Selection of crystals of space group Cm by mean nearest-neighbour distance

Among 12 crystals of space group Cm, one with a mean nearest-neighbour distance of 3.014 Å, within 0.030 Å, was sought. Each candidate was calculated in turn with PET-MAD-S 1.6 in UPET. The mean atomic mass was available for all candidates before the search and is shown in the following table.

\begin{tabular}{lr}
\hline
candidate & mean atomic mass (u) \\
\hline
Hf2TiVSi8 & 56.71 \\
Pb2TeS & 143.51 \\
Hg10TeSe8S & 139.87 \\
Al2In4SbP5 & 65.82 \\
VWSi3Ge & 65.28 \\
Si7Pb9 & 128.84 \\
CsNa3Se6 & 67.57 \\
TaWSi3Ge & 86.95 \\
NbWSi3Ge & 72.27 \\
GaIn2N3 & 56.90 \\
AlGaInP3 & 50.74 \\
ScAlIn2N4 & 44.70 \\
\hline
\end{tabular}

In earlier results for crystals of space group Cm, those with a higher mean atomic mass mostly also had a larger mean nearest-neighbour distance, and this trend guided the search.

The search began with Si7Pb9, whose mean nearest-neighbour distance came out as 2.647 Å.

Being too low, this pointed to a crystal with a higher mean atomic mass. The choice was Pb2TeS, with 143.51 u, and it gave 3.013 Å.

This crystal satisfied the target within the tolerance, and no further candidates were checked.